Which of 12 films with (10-10) faces has a surface energy of 2.589 J/m², within 0.100 J/m²? The surface energy is calculated for one candidate at a time with LDA in VASP. Previous calculations have determined the mean nearest-neighbour distance of each candidate. These values are collected in the table below.

| candidate | crystal structure | film | mean nearest-neighbour distance (Å) |
|---|---|---|---|
| SmTe(10-10) | NiAs type | 7.6 Å | 3.109 |
| Sc2VN3(10-10) | P-3m1 | 7.9 Å | 2.014 |
| MgSn2Br6(10-10) | P-31m | 18.2 Å | 2.695 |
| Ba2TiNbS6(10-10) | P-3m1 | 17.3 Å | 2.553 |
| Al5InSb6(10-10) | P31m | 19.6 Å | 2.652 |
| InSb(10-10) | wurtzite | 11.8 Å | 2.772 |
| GaAs(10-10) | wurtzite | 6.9 Å | 2.386 |
| PdSb(10-10) | NiAs type | 10.6 Å | 2.665 |
| CuO(10-10) | wurtzite | 10.8 Å | 1.857 |
| NiCu(10-10) | R-3m | 5.6 Å | 2.382 |
| LiCu2Sn(10-10) | P6_3/mmc | 7.3 Å | 2.430 |
| Zr2HfN3(10-10) | P-3m1 | 8.3 Å | 2.128 |

Among films with (10-10) faces, a larger mean nearest-neighbour distance has mostly gone with a lower surface energy in earlier results. This trend guides the choice of candidates.

The first candidate is InSb(10-10), with a calculated surface energy of 0.445 J/m². Because the value is too low, the search turns to Sc2VN3(10-10), which has a smaller mean nearest-neighbour distance (2.014 Å). The calculation gives 2.853 J/m². By a straight line through the two latest results, the target lies near a mean nearest-neighbour distance of 2.097 Å. So next is Zr2HfN3(10-10), at 2.128 Å: 3.101 J/m². With Zr2HfN3(10-10), the result moved away from the target instead of toward it. The mean nearest-neighbour distance is a useful guide but not a complete one, and the search continues. Because the value is too high, the search turns to NiCu(10-10), which has a larger mean nearest-neighbour distance (2.382 Å). The calculation gives 2.547 J/m². This crystal is the one that was looked for, so the search ends here.